To find which of 11 crystals that contain oxygen reaches an effective electron mass of 0.58 mₑ to within 0.03 mₑ, candidates were calculated in turn using PBEsol as implemented in Quantum ESPRESSO. Before the calculations, the structures were relaxed with PBE. The candidates and their minimum direct gap, as known from earlier calculations, are set out below.

\begin{tabular}{lr}
\hline
candidate & minimum direct gap (eV) \\
\hline
SiGeO4 (F-43m) & 4.089 \\
Sr2TiSnO6 (I4/m) & 2.866 \\
BaTiO3 (P4mm) & 2.339 \\
AlIn3O6 (R3) & 1.638 \\
MgSi2SnO7 (C2) & 3.236 \\
HfGeO4 (P-4m2) & 0.984 \\
ZrHfO4 (P-4m2) & 4.295 \\
Hf2SiPbO8 (I-4m2) & 1.955 \\
CaSc2CO2 (I4/mmm) & 0.584 \\
LaBO3 (P2\_1/m) & 4.361 \\
K6IBrO2 (P4/mmm) & 0.904 \\
\hline
\end{tabular}

The choice was guided by earlier results for crystals that contain oxygen, in which a larger minimum direct gap usually accompanied a larger effective electron mass.

1. For LaBO3, the first crystal calculated, the effective electron mass is 1.91 mₑ.
2. Since the value exceeds the target, the next candidate is CaSc2CO2, whose minimum direct gap is smaller at 0.584 eV. Its result is 0.26 mₑ.
3. From the last two results, a linear estimate points to a minimum direct gap of about 1.317 eV. Among the crystals not yet calculated, AlIn3O6 lies nearest, at 1.638 eV, and gives 0.19 mₑ.
4. The outcome for AlIn3O6 runs counter to the expected trend, so the minimum direct gap cannot be the sole guide. As the value is below the target, Sr2TiSnO6 is chosen next for its larger minimum direct gap of 2.866 eV, and it gives 0.60 mₑ.

This crystal is therefore the one that was sought, and the search ended there.